The aim of this part of the work was to locate the biaxial strain in the (001) plane for which the band gap of Al3GaO6 (Cm) equals 3.899 eV within a tolerance of 0.020 eV. The calculations were carried out with PBEsol in VASP 6.6.1. Since runs are possible only at -1.5, -0.75, 0, +0.75 and +1.5 %, the answer is restricted to these values.

We began at 0 %, where the calculation yields 3.812 eV.

Being too low, this result called for a second run to establish the direction of change. At +0.75 %, we obtain 3.730 eV.

A straight line through the last two results reaches the target at about −0.80 %. The nearest available setting is −0.75 %, which gives 3.886 eV.

This is close enough to the target of 3.899 eV to fall within the tolerance, which ended the search.